Of 14 crystals of space group P-4m2, one is sought whose minimum direct gap is 1.6 eV, within 0.1 eV. Runs use r2SCAN in the unnamed code, one candidate after another. Each candidate has a known volume per atom from earlier calculations. They are as follows.

```
candidate   volume per atom (Å³)
Ga2SbAs                     25.7
InCuTe2                     30.4
Zr2HfTiSe8                  23.4
Al7GaAs8                    22.9
TaBiO4                      12.4
Ga3CuP2Se2                  21.0
Al6BiSb5                    29.9
HfTiS4                      19.4
Zr2HfTiO8                   10.9
ZnCdO2                      13.9
Zr2HfTiS8                   20.1
MgZnO2                      11.8
NbAlO4                       9.8
InAlN2                      12.8
```

For crystals of space group P-4m2, earlier results link a larger volume per atom with a smaller minimum direct gap in most cases. That trend steers the choice of candidate.

First candidate: Ga2SbAs. It gives 0.3 eV. Too low. The next candidate should have a smaller volume per atom, so ZnCdO2 (13.9 Å³) is tried. It gives 0.4 eV. Below the target, so the search moves to a smaller volume per atom. NbAlO4, with 9.8 Å³, gives 2.6 eV. A straight line through the two latest results meets the target at a volume per atom of about 11.7 Å³. MgZnO2 (11.8 Å³) is the nearest still untried, and it gives 2.5 eV. Since the value is too high, InAlN2 is chosen for its larger volume per atom of 12.8 Å³. Its result is 1.5 eV. That result meets the target of 1.6 eV, and the search stops after five runs.